Goal: among 8 crystals that contain tantalum, one with an effective electron mass of 0.693 mₑ, within 0.020 mₑ. Candidates run one by one with vdW-DF-cx in SIESTA.

The table gives the band gap of each candidate, taken from earlier calculations.

```json
[
  {"candidate": "TaPb2BiO6", "structure": "R-3", "band gap (eV)": 1.897},
  {"candidate": "TaPb2BiO6", "structure": "Pmm2", "band gap (eV)": 1.252},
  {"candidate": "LiTaCu2Se4", "structure": "P-42m", "band gap (eV)": 1.476},
  {"candidate": "LiTaCu2S4", "structure": "P-42m", "band gap (eV)": 1.867},
  {"candidate": "Ta2O5", "structure": "C2/c", "band gap (eV)": 3.075},
  {"candidate": "TaPb2SbO6", "structure": "Pmm2", "band gap (eV)": 0.629},
  {"candidate": "LiTaCu2Te4", "structure": "P-42m", "band gap (eV)": 0.923},
  {"candidate": "NaLiTaNbO6", "structure": "R3", "band gap (eV)": 3.024}
]
```

Earlier results for crystals that contain tantalum show that those with a larger band gap mostly have a larger effective electron mass. This guides the choice. The first candidate, LiTaCu2Se4, gives 0.969 mₑ. The result is too high, so LiTaCu2Te4 follows, its band gap smaller at 0.923 eV. Result 0.857 mₑ. This is too high, so a crystal with a smaller band gap is taken next: TaPb2SbO6, whose band gap is 0.629 eV. It gives 0.454 mₑ. For the wanted crystal, the search rule and the results so far give a band gap between 0.629 eV and 0.923 eV. All untried candidates lie outside this range, so the search ends without a match. LiTaCu2Te4 came closest, at 0.857 mₑ.